I want to find, among 12 lead-doped crystals that contain antimony, one with a substitution energy of 0.678 eV within 0.050 eV. Each candidate is calculated separately with PET-OMat-S in UPET.

Here is the distance to the site's neighbours of each candidate as known from earlier calculations.

```
candidate	crystal structure	defect	mean distance to neighbours (Å)
AlGa2SbAs2	P3m1	Pb-doped, cell of 24 atoms	2.83
AlGa5Sb3As3	R3	Pb-doped, cell of 24 atoms	2.87
ScNiSb	half-Heusler	Pb-doped, cell of 24 atoms	2.69
InSb	zinc blende	Pb-doped, cell of 32 atoms	2.99
AlIn2Sb3	P3m1	Pb-doped, cell of 24 atoms	3.02
InBi2SbTe4S2	–	Pb-doped, sheet, cell of 20 atoms	3.13
RuSbAs	Pmn2_1	Pb-doped, −1% biaxial strain in the (010) plane, cell of 24 atoms	2.73
Ga8SbAs7	R3m	Pb-doped, cell of 48 atoms	2.76
GaSb	zinc blende	Pb-doped, cell of 32 atoms	2.94
AlSb	zinc blende	Pb-doped, cell of 54 atoms	2.94
BiSb3Te4Se2	–	Pb-doped, sheet, cell of 20 atoms	3.13
In4BSb3As2	R3m	Pb-doped, cell of 30 atoms	2.91
```

In earlier results for lead-doped crystals that contain antimony, the substitution energy is mostly lower when the distance to the site's neighbours is larger. This tells me which candidate to try.

1. The first candidate is Pb-doped BiSb3Te4Se2. Its substitution energy is -0.268 eV.
2. Too low. I move to a smaller distance to the site's neighbours and choose Pb-doped AlGa5Sb3As3 (2.87 Å), which gives 1.155 eV.
3. The value is too high, so the next candidate is Pb-doped InSb, with a larger distance to the site's neighbours of 2.99 Å. It yields 0.654 eV.

This is the crystal I was looking for, found after three runs.